This memo reports a search for the strain along [100] under uniaxial stress at which YSc2N3 (Immm) has a maximum zone-centre phonon frequency without LO shift of 551.1 cm⁻¹, to within 0.6 cm⁻¹. All runs use SevenNet-l3i5 in SevenNet. Runs are available only at -0.5, 0, +0.5 and +1 %.

Starting at 0 % yields 555.1 cm⁻¹.
A second point is needed to find the direction, as the value is too high. At -0.5 % it is 559.0 cm⁻¹.
From the last two points, a linear estimate places the target at about +0.51 %. The run at +0.5 %, the closest setting, returns 551.3 cm⁻¹.
This lies within tolerance of the target of 551.1 cm⁻¹, and the search ends after three runs.